**The elastic constant C13 as a criterion for choosing among crystals with the wurtzite structure**

We seek, among 10 crystals with the wurtzite structure, a crystal whose elastic constant C13 is 28.22 GPa, to within 3.00 GPa. Candidates are calculated one after another with PBE+D3(BJ) in GPAW.

Previous calculations supply the mean nearest-neighbour distance for all candidates. They are listed below.

```
candidate  mean nearest-neighbour distance (Å)
CdTe                                     2.812
CdSe                                     2.641
CuCl                                     2.295
ZnO                                      1.985
CuH                                      1.712
CuI                                      2.594
BN                                       1.559
CuBr                                     2.434
CdS                                      2.529
ZnSe                                     2.447
```

Among crystals with the wurtzite structure, a larger mean nearest-neighbour distance has in earlier results mostly gone together with a lower elastic constant C13. The search draws on this tendency. For CuCl, the first candidate, the calculation yields 51.44 GPa. This is too high, so a crystal with a larger mean nearest-neighbour distance comes next. It is CdSe, with a mean nearest-neighbour distance of 2.641 Å, and it gives 37.18 GPa. The next candidate, CdTe, has a larger mean nearest-neighbour distance of 2.812 Å, since the last result was too high. It gives 27.58 GPa. This meets the target of 28.22 GPa within the tolerance. The crystal sought has been found after three runs.